Our goal here is a lattice parameter c of 6.9917 Å for H2SeC4N (P2_1/c), within 0.0200 Å. We vary the pressure and calculate each setting with r2SCAN+D3(BJ)-ATM in the unnamed code. We can only run calculations at 0, 0.5, 1 and 1.5 GPa, so those are the settings we have to work with.

At 0 GPa, our first calculation gives 7.2501 Å.

Right now we are too high. Here the physics helps: pressure usually shortens the lattice parameters. That points us to 0.5 GPa, which gives 7.0986 Å.

A straight line through the last two runs hits the target at about 0.85 GPa. The nearest setting we can use is 1 GPa, and it gives 6.9973 Å.

We now hit 6.9917 Å within the tolerance, which finishes the search after three runs.